This entry searches for the pressure at which the volume per atom of TiCu (WC type) is 14.010 Å³, allowing 0.030 Å³. r2SCAN calculations in VASP supply the values. The setup allows runs at 0, 1.5, 3 and 4.5 GPa, with no settings in between or beyond these.

Starting at 0 GPa, the calculation gives 14.198 Å³.

The value so far is too high. Since pressure lowers the volume per atom, the next run moves to 1.5 GPa, which gives 14.019 Å³. This lies within the tolerance of the target, so the search ends here.